# Finding the strain along [1-100] under uniaxial stress that gives NaLiTa2O6 (R32) the wanted band gap

We look for the strain along [1-100] under uniaxial stress that brings the band gap of NaLiTa2O6 (R32) to 2.996 eV, with a tolerance of 0.007 eV. The calculations use PBE as implemented in the unnamed plane-wave code. The choice is restricted to the settings 0, +1.5, +3 and +4.5 %, since runs are possible at these values only.

At +3 %, the starting point, the result is 2.920 eV.
The result lies below the target. To learn which way to go, we add a run at +1.5 %, which gives 2.960 eV.
From a linear estimate based on the last two runs, the target lies at about +0.1 %. Running at 0 %, the nearest available setting, yields 2.997 eV.
With the result inside the tolerance around the target of 2.996 eV, the search is complete.

For reference, every run described above is collected in the following table, in the order it was carried out.

| strain (%) | band gap (eV) |
|---|---|
| 3 | 2.920 |
| 1.5 | 2.960 |
| 0 | 2.997 |